Among 9 crystals that contain gallium, one with a minimum direct gap of 3.402 eV within 0.080 eV is searched for. Each candidate is calculated in turn with LDA using VASP. Earlier calculations give the following values of volume per atom for the candidates.

```
candidate          volume per atom (Å³)
AlGaIn2O6 (Cm)                    10.96
Al2GaInO6 (R3)                     9.47
Al5GaN6 (P4/mmm)                   8.30
Lu2GaInO6 (P-3m1)                 12.89
GaN (R-3m)                        11.54
ScGaCu2O4 (P-3m1)                 11.43
Ga6AsP5 (P-4m2)                   20.02
Al2GaN3 (P6_3mc)                  10.55
Ga3AlAs4 (P-43m)                  22.21
```

The choice is guided by a trend seen in earlier results for crystals that contain gallium: as the volume per atom rises, the minimum direct gap mostly falls.

1. The first candidate is Ga6AsP5, with a minimum direct gap of 1.335 eV.
2. The result is too low. Al2GaN3, whose volume per atom is smaller at 10.55 Å³, follows and gives 3.394 eV.

The crystal sought is thus identified after two runs.